We looked for the pressure at which the mean nearest-neighbour distance of NaSbF6 (Fm-3m) comes to 1.9293 Å, give or take 0.0030 Å. All runs were done with PBEsol in VASP 6.6.1. Keep in mind that results exist only at 0, 2.5, 5 and 10 GPa.

Starting at 0 GPa, we get 1.9519 Å.

The value so far is too high. Since pressure usually brings the atoms closer together, the next setting to try is 2.5 GPa, which gives 1.9308 Å. This lands within the tolerance around the target of 1.9293 Å, so no further runs are needed.